**Biaxial strain in the (001) plane and the volume per atom of AlGaSbAs (Pmm2): locating a target value**

Exercise: at which biaxial strain in the (001) plane does the volume per atom of AlGaSbAs (Pmm2) reach 26.33 Å³, within 0.06 Å³? We answer this with calculations using PBE in VASP 6.6.1. Calculations are available only at -3, -2, -1 and 0 %.

Start with 0 %. The calculation returns 26.80 Å³.

We have a value that is too high. It is known that stretching a crystal usually gives it more volume. This points to -2 % as the next setting. That run gives 26.19 Å³.

The target lies between the results at -2 % and 0 %. So the next run is at -1 %, between the two. It gives 26.50 Å³.

Compare the neighbouring settings -2 % and -1 %. One result lies above 26.33 Å³ and one below. Neither is within the tolerance, so no setting fits. The nearer result belongs to -2 %: 26.19 Å³. A straight line between them meets the target at about -1.5 %.

The next table sums up every run described above. The order is the order of the runs.

| strain (%) | volume per atom (Å³) |
|---|---|
| 0 | 26.80 |
| -2 | 26.19 |
| -1 | 26.50 |